Selecting from crystals that contain titanium by density of states near the Fermi level

Calculations with PBE in VASP 6.6.1, done for one candidate at a time, are used to find which of 8 crystals that contain titanium has a density of states near the Fermi level of 0.58 states/eV per atom, within 0.02 states/eV per atom. The table below lists the mean nearest-neighbour distance of each candidate, taken from earlier calculations.

\begin{tabular}{lrr}
\hline
candidate & structure & mean nearest-neighbour distance (Å) \\
\hline
ZrTiVN3 & P3m1 & 2.14 \\
TiPt & R-3m & 2.76 \\
KTiTeO & Pmm2 & 2.35 \\
TiFeCoNi & P4mm & 2.48 \\
Ca2TiRuO6 & P4/mmm & 2.09 \\
LiTiO2 & P4/mmm & 1.99 \\
Hf3Ti2CN4 & R3m & 2.21 \\
HfTi2PbS6 & P4/mmm & 2.54 \\
\hline
\end{tabular}

In earlier results for crystals that contain titanium, those with a larger mean nearest-neighbour distance were mostly the ones with a higher density of states near the Fermi level. This is used to pick the next candidate.

A first calculation, for ZrTiVN3, yields a density of states near the Fermi level of 0.52 states/eV per atom. This is too low, so a crystal with a larger mean nearest-neighbour distance comes next: Hf3Ti2CN4, whose mean nearest-neighbour distance is 2.21 Å. It gives 0.34 states/eV per atom. For Hf3Ti2CN4, the value moved the wrong way despite the mean nearest-neighbour distance, which shows that the mean nearest-neighbour distance does not decide everything. The search continues from here. The next candidate, TiFeCoNi, has a larger mean nearest-neighbour distance (2.48 Å), as the last result was too low. It gives 0.88 states/eV per atom. From a linear estimate through the last two results, the target lies near a mean nearest-neighbour distance of 2.33 Å. The closest remaining candidate is KTiTeO, at 2.35 Å, which gives 0.59 states/eV per atom. This is the crystal that was looked for, and the search ends here.